Screening point defects in crystals that contain hafnium for a required change in volume per atom

This search covers 12 point defects in crystals that contain hafnium. The goal is a change in volume per atom of -1.140 % within 0.100 %, and candidates are calculated one after another using PBE+D3(BJ) in GPAW 26.7.0.

Previous calculations provide the distance to the site's neighbours for every candidate:

\begin{tabular}{lrrr}
\hline
candidate & crystal structure & defect & mean distance to neighbours (Å) \\
\hline
HfTi4Se10 & P-3m1 & 10\% Sb & 2.890 \\
HfSnSe3S & P3m1 & 16.7\% Br & 2.791 \\
Hf4Te3Se3S2 & P3m1 & Bi-doped, cell of 36 atoms & 2.930 \\
Hf4Te3Se5 & Cm & 20\% P & 2.566 \\
HfTiS4 & P-3m1 & Bi-doped, cell of 24 atoms & 2.961 \\
Hf4Te5Se3 & P3m1 & 16.7\% P & 2.563 \\
ZrHf2Se3S3 & P3m1 & Sb-doped, cell of 36 atoms & 2.941 \\
HfWS4 & P-6m2 & 6.25\% P & 2.568 \\
Hf5Se2S8 & P-3m1 & I-doped, cell of 45 atoms & 2.948 \\
HfTiTe2Se2 & P3m1 & Sb-doped, cell of 24 atoms & 2.840 \\
HfSn2SeS5 & P3m1 & Sb-doped, cell of 36 atoms & 2.961 \\
ZrHf2Se6 & P-3m1 & 4.17\% P & 2.555 \\
\hline
\end{tabular}

Earlier results for point defects in crystals that contain hafnium show that those with a larger distance to the site's neighbours mostly have a larger change in volume per atom. We use this to guide the choice of the next candidate. Starting with Bi-doped Hf4Te3Se3S2, we obtain 0.200 %. To bring the value down toward the target, we try a smaller distance to the site's neighbours. HfSnSe3S with 16.7% Br, at 2.791 Å, gives 0.090 %. That is above the target, so the next candidate should have a smaller distance to the site's neighbours: HfWS4 with 6.25% P, whose distance to the site's neighbours is 2.568 Å. It gives -0.709 %. Too high. We move to a crystal with a smaller distance to the site's neighbours, namely ZrHf2Se6 with 4.17% P (2.555 Å), which gives -1.152 %. This crystal meets the target of -1.140 % within the tolerance, so it is the one we were looking for, found after four runs.